Tuning the volume per atom of CuAgO4 (Amm2) by pressure

The aim is to find the pressure at which the volume per atom of CuAgO4 (Amm2) reaches 10.14 Å³, within 0.04 Å³. This is determined from PBE calculations in SIESTA 5.4.2. Only the following settings can be computed: 0, 2.5, 5 and 7.5 GPa.

At 2.5 GPa, the first calculation gives 10.58 Å³. So far the result is too high. It is known that pressure lowers the volume per atom. This points to 5 GPa as the next setting, and it gives 10.33 Å³.

From a straight line through the two latest points, the target lies at about 6.9 GPa. At 7.5 GPa, the nearest setting, the result is 10.13 Å³. With this result the target of 10.14 Å³ is met within the tolerance, after three runs in total.